Which of 13 crystals that contain indium has a maximum zone-centre phonon frequency without LO shift of 689.76 cm⁻¹, within 20.00 cm⁻¹? The candidates are calculated one by one with PBE in VASP 6.6.1. The table below gives, for each candidate, the mean nearest-neighbour distance from earlier calculations.

```
candidate	mean nearest-neighbour distance (Å)
AlInCu2O4 (C2/m)	1.9120
Li4InAg3S4 (P-43m)	2.6209
Ga3In3AsP5 (P3m1)	2.4612
GaInSe2 (P4/mmm)	2.8755
InCu3O2 (R-3m)	1.9742
MgIn3 (P4/mmm)	3.2288
InH2F (P4/mmm)	1.9666
Ga2In3P5 (I-4m2)	2.4886
AlIn2SbAs2 (Imm2)	2.6364
KIn2PC (P4mm)	2.5229
InAgS2 (R-3m)	2.7034
Ga4InAs5 (Imm2)	2.5058
ZnInNiAs (P3m1)	2.4934
```

Among crystals that contain indium, a larger mean nearest-neighbour distance has mostly gone with a lower maximum zone-centre phonon frequency without LO shift in earlier results, and the search makes use of this. The search begins with Ga2In3P5, which gives 343.49 cm⁻¹. This is too low, so a crystal with a smaller mean nearest-neighbour distance is taken next: InCu3O2, whose mean nearest-neighbour distance is 1.9742 Å. It gives 594.16 cm⁻¹. With the value too low, AlInCu2O4 is chosen next for its smaller mean nearest-neighbour distance of 1.9120 Å. Its result is 680.31 cm⁻¹. This crystal is the one looked for, and no further candidates need to be examined.